Out of 11 crystals of space group R3m that contain tellurium, the aim was to find one with a bulk modulus of 36.8 GPa, allowing 2.0 GPa. Candidates were calculated one after another with PET-OMat-S in UPET. Each candidate's volume per atom had been calculated earlier. The values were as follows.

| candidate | volume per atom (Å³) |
|---|---|
| Be4CdTeS4 | 18.007 |
| Mg2BeCd2Te5 | 32.829 |
| Zn2Hg6Te6SeS | 32.862 |
| Mg2Be2TeSe3 | 23.517 |
| PtGeTeS | 20.654 |
| LiYTe2 | 37.615 |
| Y2Pt2SiTe | 23.159 |
| CdPb4Te4S | 32.288 |
| Mg4CdTeS4 | 25.496 |
| Hg5Te4Se | 35.750 |
| MnCuTeSe | 20.016 |

Earlier data on crystals of space group R3m that contain tellurium showed a larger volume per atom mostly paired with a lower bulk modulus. The next candidate was chosen with this in mind.

1. For the first candidate, CdPb4Te4S, the calculation gave 38.9 GPa.
2. Being too high, the result led to the choice of Zn2Hg6Te6SeS, a crystal with a larger volume per atom of 32.862 Å³, which yielded 37.2 GPa.

This crystal fell within the tolerance, so the search was complete after two runs.